### Pressure as a means to set the minimum direct gap of WMoTe4 (Cm)

The aim here is to find the pressure that gives WMoTe4 (Cm) a minimum direct gap of 1.164 eV, within 0.006 eV. All runs use G0W0@PBE, in VASP. The crystal structures had been relaxed with PBE+D3(BJ) before these calculations. The available runs are limited to 0, 1, 2, 3 and 4 GPa.

The search starts at 0 GPa. This gives 1.238 eV. Too high a result at the end of the range leaves only one direction open. The first run gave such a result. The next run therefore uses 1 GPa. It yields 1.202 eV. By a linear estimate from the last two runs, the target lies at about 2.1 GPa. The next run is at 2 GPa, the closest setting. It gives 1.167 eV. With this, the target is reached. Three runs were needed in total.